**Finding the biaxial strain in the (001) plane that gives Zn3SiO5 (P4/nmm) a chosen minimum direct gap**

The question here is at which biaxial strain in the (001) plane the minimum direct gap of Zn3SiO5 (P4/nmm) reaches 1.739 eV, to within 0.005 eV. We answer it with PBE calculations in GPAW. Runs were not possible at arbitrary settings. We could use -1, -0.5, 0, +0.5 and +1 % and no others.

A first run at 0 % returns 1.766 eV. This is too high, and a single run does not tell us which way to go. So we make a second run, at -0.5 %, which gives 1.792 eV. A straight line through the last two runs reaches the target at about +0.52 %. The nearest available setting is +0.5 %, which gives 1.740 eV. That is close enough to the target of 1.739 eV, and no further runs were needed. In total the search took three runs.